# Which of the crystals of 5 elements comes closest to the wanted maximum zone-centre phonon frequency without LO shift

Which of 11 crystals of 5 elements has a maximum zone-centre phonon frequency without LO shift of 1061.1 cm⁻¹, within 30.0 cm⁻¹? The maximum zone-centre phonon frequency without LO shift is calculated with SevenNet-0 in SevenNet, one candidate at a time.

Values of the mean nearest-neighbour distance from earlier calculations are given below for all candidates.

\begin{tabular}{lrr}
\hline
candidate & structure & mean nearest-neighbour distance (Å) \\
\hline
BaZrSnPbO6 & P4mm & 2.22 \\
RbCaCO3F & P-6m2 & 1.81 \\
BaCaZrTiO6 & P4mm & 2.09 \\
CaH2Se3CCl & C2/m & 1.82 \\
KSrSiO3F & P-6m2 & 1.98 \\
KLiTaNbO6 & R3 & 2.01 \\
BaAlGaH2O3 & P-62c & 1.95 \\
SrZrSnPbO6 & F-43m & 2.24 \\
La2Ga2SbAsP2 & Pmm2 & 2.58 \\
ZrHfGeSnO8 & I-4 & 1.95 \\
BaNaHfNbO6 & F-43m & 2.21 \\
\hline
\end{tabular}

Previous results for crystals of 5 elements relate the two properties. Those with a larger mean nearest-neighbour distance mostly have a lower maximum zone-centre phonon frequency without LO shift, and this directs the choice. Starting with BaCaZrTiO6, the result is 794.2 cm⁻¹. This is too low, so a crystal with a smaller mean nearest-neighbour distance is next: BaAlGaH2O3, with 1.95 Å. It gives 1143.9 cm⁻¹. The last two results, taken on a straight line, point to a mean nearest-neighbour distance near 1.98 Å. The next candidate is therefore KSrSiO3F, at 1.98 Å, which gives 1079.8 cm⁻¹. This crystal fulfils the condition. The search ends after three runs.